I looked for the biaxial strain in the (0001) plane at which the volume per atom of Sc4InN5 (R-3m) comes to 11.015 Å³, within 0.050 Å³, using PET-MAD-S 1.6 in UPET 0.3.1. Runs are possible only at -3, -1.5, 0, +1.5 and +3 %.

I started at 0 %, which gives 11.511 Å³.

The value so far is too high. Since stretching a crystal usually gives it more volume, the next run was -1.5 %, which gave 11.244 Å³.

The linear estimate from the last two runs is about -2.8 %. The closest setting available is -3 %, giving 10.982 Å³.

This meets the target of 11.015 Å³ within the tolerance, and the search stops after three runs.